Among 11 crystals of space group C2/m, a crystal with a band gap of 0.857 eV, within 0.100 eV, is sought. Candidates are calculated one after the other with r2SCAN in GPAW 26.7.0. Values of formation energy from earlier calculations are given below for each candidate.

| candidate | formation energy (eV/atom) |
|---|---|
| ZrHfCo2Ni2Si4 | -0.740 |
| AlB5O | -0.552 |
| Hg2Pb3S5 | -0.448 |
| Al5Cu4Ag | -0.187 |
| Zn2Si2GeO8 | -2.161 |
| Ti4Pb2O9F2 | -2.951 |
| HfTiMo2S8 | -1.118 |
| Sr2HfPbO6 | -2.782 |
| Mg3Zn2Cd3S8 | -1.063 |
| Al3Cu3Ir2 | -0.456 |
| TiTa2Al9 | -0.400 |

Among crystals of space group C2/m, a higher formation energy has mostly been found together with a smaller band gap in earlier results. The choice of the next candidate is guided by this.

A first calculation was made for Mg3Zn2Cd3S8, giving 1.278 eV. That is too high, so the next candidate should have a higher formation energy: AlB5O, with a formation energy of -0.552 eV/atom. It gives 0.905 eV. The result matches the target, 0.857 eV, and this crystal is accepted. The search is completed after two runs.